### Search for the strain along [0001] under uniaxial stress that gives AlFe3O6 (R3) a target mean nearest-neighbour distance

Sought: the strain along [0001] under uniaxial stress at which the mean nearest-neighbour distance of AlFe3O6 (R3) reaches 1.9430 Å, within 0.0007 Å. This is answered by calculations with SevenNet-l3i5 in SevenNet. Calculations are possible at -1.6, -0.8, 0, +0.8 and +1.6 % and at no other setting.

The search begins at -0.8 %, which gives 1.9451 Å. The value so far is too high. Since stretching a crystal usually moves its atoms apart, -1.6 % was run next. It gave 1.9415 Å. -1.6 % and -0.8 % are neighbouring settings. The target of 1.9430 Å lies between their results, but neither is within the tolerance. The closest is -1.6 %, with 1.9415 Å. Linear interpolation between the two results puts the target at about -1.27 %.